## Search for a target shortest interatomic distance among crystals that contain iron

This search aims to identify, among 13 crystals that contain iron, one whose shortest interatomic distance equals 2.220 Å within 0.020 Å. The shortest interatomic distance of each candidate is computed individually with r2SCAN in the unnamed code. The following table lists the candidates with their previously known mean atomic mass.

```
candidate           mean atomic mass (u)
Mg2FeH6 (Fm-3m)                     12.3
FeGe (rock salt)                    64.2
FeCo (CsCl type)                    57.4
Fe2Si (P-3m1)                       46.6
FeGe2 (I4/mcm)                      67.0
FeS2 (Pnnm)                         40.0
FeBr3 (ReO3 type)                   73.9
FeAs (CsCl type)                    65.4
FeGe (P6/mmm)                       64.2
FeI3 (ReO3 type)                   109.1
FeNi3 (Cu3Au type)                  58.0
FeO (rock salt)                     35.9
FePt (P4/mmm)                      125.5
```

Earlier results for crystals that contain iron show that those with a higher mean atomic mass mostly have a larger shortest interatomic distance. This guides the choice of candidates.

1. Beginning with FeGe (P6/mmm), the calculation yields a shortest interatomic distance of 2.495 Å.
2. Since the value exceeds the target, the next candidate should have a lower mean atomic mass. The calculation for FeS2, whose mean atomic mass is 40.0 u, gives 2.216 Å.

This lies within the tolerance, and the crystal is accordingly the one being looked for.